We want to find the biaxial strain in the (001) plane at which LiCl (rock salt) has a band gap of 6.475 eV, allowing 0.010 eV either way. Each run is a calculation with PBEsol in VASP. Runs are available at -2, -1, 0, +1 and +2 % and at no other settings.

Our starting point is 0 %, which gives 6.370 eV. That is too low. With one run we cannot yet tell which way to go, so we try +2 % next and get 6.182 eV. From a linear estimate through the last two runs we get about −1.1 %, so we run at the nearest available setting, −1 %. It gives 6.424 eV. The straight line through our last two points crosses the target near −1.6 %. Running at −2 %, the closest setting, gives 6.479 eV. This result is close enough to the target, so the search stops after four runs.